Our aim is to find the biaxial strain in the (11-20) plane at which CdS (wurtzite) has a volume per atom of 25.057 Å³, within 0.020 Å³. To this end we carry out a series of PBEsol calculations in Quantum ESPRESSO 7.5. The only settings at which we can run the calculation are 0, +0.5, +1 and +1.5 %.

At 0 %, the first calculation gives a value of 24.831 Å³.

So far the result is too low. Physics tells us that stretching a crystal usually gives it more volume, and following that hint we move to +1 %, where the value comes out at 25.049 Å³. That falls within the tolerance, so no further runs are needed, and the search is complete after two runs.